Search over pressure for a target lattice parameter a in ScZrNi3Ru3 (P-4m2)

We asked at which pressure the lattice parameter a of ScZrNi3Ru3 (P-4m2) reaches 3.8132 Å, to within 0.0020 Å, and answered this with PBEsol calculations in VASP. Only the settings 0, 2.5, 5 and 7.5 GPa are accessible in these calculations.

At 0 GPa, the first calculation yields 3.8416 Å.
Our value is too high. We know that pressure usually shortens the lattice parameters, so the next setting to try is 5 GPa, and it yields 3.8118 Å.
This is within the tolerance of the target, and the search ends here.
Interpolation between the runs suggests that the value equals 3.8132 Å at about 4.77 GPa.